We want the biaxial strain in the (001) plane that brings the volume per atom of Co3Ni2Rh (Amm2) to 11.34 Å³, give or take 0.03 Å³. Calculations with PBEsol, run in VASP 6.6.1, are used to find it. For reference, the available settings are -2.4, -1.2, 0, +1.2 and +2.4 %, and no others.

A first calculation at 0 % comes out at 11.03 Å³. +2.4 % was chosen next because stretching a crystal usually gives it more volume and the last value was too low. It comes out at 11.35 Å³. Inside the tolerance, so no further runs are needed. Two runs in all.